# Tuning the lattice parameter a of Ga4InAs5 (I-4) by share of As replaced by P

Search for the share of As replaced by P that brings the lattice parameter a of Ga4InAs5 (I-4) to 9.000 Å, within 0.020 Å. The values are calculated with PBEsol in VASP. Only the following settings are available: 0, 20, 60, 80 and 100 %.

A first calculation at 100 % yields 8.726 Å. A value that is too low at an end setting leaves one direction open. The search takes that direction. 80 % gives 8.796 Å.

The last two runs define a straight line. It hits the target near 22 %. The run at 20 %, the nearest setting, gives 9.002 Å. The tolerance is met. The search stops here.